# Electronic permittivity of SiC (wurtzite) as a function of share of Si replaced by Sn

The share of Si replaced by Sn is varied until the calculated electronic permittivity of SiC (wurtzite) comes within 0.100 of 7.625. All runs use PBEsol in VASP 6.6.1. Runs are restricted to the settings 0, 16.7, 66.7 and 83.3 %.

At 83.3 %, the first run yields 9.250.

At the limit of the range the value obtained was higher than required. The search therefore moves inward to 16.7 %, for which the calculation gives 7.679. This satisfies the tolerance. In total the search comprised two runs.